We look for the pressure at which the change in volume per atom of Li3BiS3 (R3c) reaches −21.7 %, within 0.9 %, and answer this with MACE-MPA-0 calculations in MACE 0.3.16. We restrict the search to 5, 10, 15 and 20 GPa, since the setup allows runs at these settings only.

The first run, at 5 GPa, gives −13.5 %. At the outermost setting the first run gives a value that is too high. The remaining candidates all lie on one side, and the next run, with 15 GPa, gives −26.8 %. By a linear estimate, the target lies at about 11.2 GPa. The run at 10 GPa, the nearest available setting, gives −21.8 %. The result matches −21.7 % within the tolerance, and the search stops after three runs.